At which biaxial strain in the (111) plane does the density of MgO (rock salt) reach 3.81 g/cm³, within 0.01 g/cm³? We answer this with a series of PBEsol calculations in VASP. Only the settings -3.6, -2.4, -1.2 and 0 % were available for the calculations, and any answer must be drawn from them.

The search opens with a run at 0 %, which gives 3.59 g/cm³. The value so far was too low. Because stretching a crystal usually lowers its density, the next run used −1.2 %, which gave 3.66 g/cm³.

A linear estimate from the last two runs points to about −3.8 %, so we run at −3.6 %, the closest available setting, and obtain 3.81 g/cm³. That is close enough to the target of 3.81 g/cm³, and the search is complete after three runs.

The table below lists every run described above, in the order in which it was made.

| strain (%) | density (g/cm³) |
|---|---|
| 0 | 3.59 |
| −1.2 | 3.66 |
| −3.6 | 3.81 |